Matching an ionisation energy within films with (010) faces

Target: an ionisation energy of 8.057 eV ± 0.100 eV, among 11 films with (010) faces. Each ionisation energy is calculated individually with PBEsol in Quantum ESPRESSO. The geometries used here were relaxed with PBE in a separate step. Previous calculations provide the band gap of every candidate, as listed below.

| candidate | crystal structure | film | band gap (eV) |
|---|---|---|---|
| MgHf2O5(010) | Cmcm | 10.4 Å | 3.5 |
| SiGeO4(010) | Cmmm | 6.2 Å | 2.3 |
| Y3Sc2InN6(010) | – | 7 Å, Y at the surface | 0.7 |
| LiNO2(010) | Imm2 | 12.9 Å | 1.9 |
| LiSbSe2(010) | Cm | 11.4 Å | 0.6 |
| Zr2SnO6(010) | – | 8 Å, Sn at the surface | 1.7 |
| ZrHfO4(010) | – | 10 Å, O at the surface | 3.4 |
| Ge2TeS(010) | Cm | 8.1 Å | 0.9 |
| SiGeN2O(010) | Cm | 9.0 Å | 1.7 |
| Zr2HfO6(010) | – | 8 Å, Hf at the surface | 2.0 |
| Cd3Te2Se(010) | Imm2 | 6.9 Å | 1.4 |

The choice of candidate follows a trend seen in earlier results for films with (010) faces: a larger band gap mostly comes with a higher ionisation energy.

We start with SiGeN2O(010). Its ionisation energy comes out as 6.613 eV. Since the value is too low, we choose SiGeO4(010), whose band gap is larger at 2.3 eV. The result is 8.007 eV. The search therefore ends here, with this crystal as the one sought.